Which strain along [010] under uniaxial stress gives Co8Si3Ge (Pm) the mean nearest-neighbour distance I wanted

To find the strain along [010] under uniaxial stress that brings the mean nearest-neighbour distance of Co8Si3Ge (Pm) to 2.299 Å (within 0.001 Å), I ran a series of MACE-MPA-0 calculations in MACE. The only settings I can do runs at are -3, -2, -1 and 0 %.

I started at -2 % and got 2.306 Å.

So far the value is too high. We know that stretching a crystal usually moves its atoms apart, so the next setting I tried was -3 %. It gave 2.299 Å. Since this is within the tolerance, I ended the search here.